Which pressure brings the mean nearest-neighbour distance of NiCu2Sn (F-43m) to 2.5613 Å within 0.0040 Å? Runs with PET-OMat-S in UPET answer this. Calculations exist for 0, 5, 10 and 15 GPa and for no other settings.

A first calculation at 0 GPa returns 2.6195 Å. The current value is too high, and pressure usually brings the atoms closer together. We therefore try 5 GPa and get 2.5885 Å. A straight line through the last two runs reaches the target near 9.4 GPa. The closest available setting is 10 GPa, which gives 2.5626 Å. That is close enough to 2.5613 Å. The search stops after three runs.

The table below lists all runs in the order they were made.

\begin{tabular}{lr}
\hline
pressure (GPa) & mean nearest-neighbour distance (Å) \\
\hline
0 & 2.6195 \\
5 & 2.5885 \\
10 & 2.5626 \\
\hline
\end{tabular}